### Which biaxial strain in the (001) plane gives Sr4CuAgO8 (C2/m) the density I want

Goal: a density of 5.75 g/cm³ for Sr4CuAgO8 (C2/m), within 0.02 g/cm³, by adjusting the biaxial strain in the (001) plane. Calculations: PBE, VASP. Runs are possible at -4.5, -3, -1.5 and 0 % and at no other settings.

Starting at 0 %, I get 5.40 g/cm³. The result so far is too low. Since stretching a crystal usually lowers its density, I moved to -1.5 %, which gives 5.51 g/cm³.

Drawing a straight line through the last two results puts the target near -4.8 %. So next is -4.5 %, giving 5.74 g/cm³. That is within the tolerance, so the search ends here.